Using VASP with PBEsol, we search for the biaxial strain in the (001) plane giving Ti2N (I4_1/amd) a density of 4.884 g/cm³, within 0.010 g/cm³. We can run at -2, -1, 0, +1 and +2 % only.

A first run at -2 % returns 5.067 g/cm³.

The value so far is too high. Since stretching a crystal usually lowers its density, the next run uses 0 %, which gives 4.923 g/cm³.

Next, a linear estimate: about +0.5 %. The nearest available setting is +1 %, and it gives 4.854 g/cm³.

The search ends without a match. Between the neighbouring settings 0 % and +1 % the results bracket 4.884 g/cm³, but both miss the tolerance. +1 % comes closest at 4.854 g/cm³. Interpolating linearly, the target would be reached at about +0.6 %.